## Controlling the maximum atomic spin moment of MnFe2Ni9 (P-3m1) with the biaxial strain in the (0001) plane: a worked exercise

We want the biaxial strain in the (0001) plane at which MnFe2Ni9 (P-3m1) has a maximum atomic spin moment of 3.28 μB. A deviation of up to 0.01 μB is acceptable. The calculations use PBEsol in VASP 6.6.1. The calculations are limited to the settings -3, -1.5, 0, +1.5 and +3 %.

At 0 %, the calculation gives 3.17 μB. This is too low. One run alone does not tell us which way to go, so we try -1.5 %. It gives 3.12 μB. From the last two points, a straight line predicts the target at roughly +3.3 %. We choose +3 %, which is closest. The result is 3.28 μB. The result agrees with the target 3.28 μB within the tolerance. We stop after three runs.